The task: find the biaxial strain in the (001) plane at which the volume per atom of Ba4ZrHf3S2O10 (P4mm) comes to 16.65 Å³, within 0.03 Å³. The runs use MACE-MPA-0 in MACE. The choice of settings is fixed. Calculations can be done at -1, 0, +1 and +2 %, and at no other values.

The first run, at 0 %, gives 16.79 Å³. Our value is too high. Because stretching a crystal usually gives it more volume, the search moves toward -1 %. That run gives 16.64 Å³. The result matches 16.65 Å³ within the tolerance. We stop here.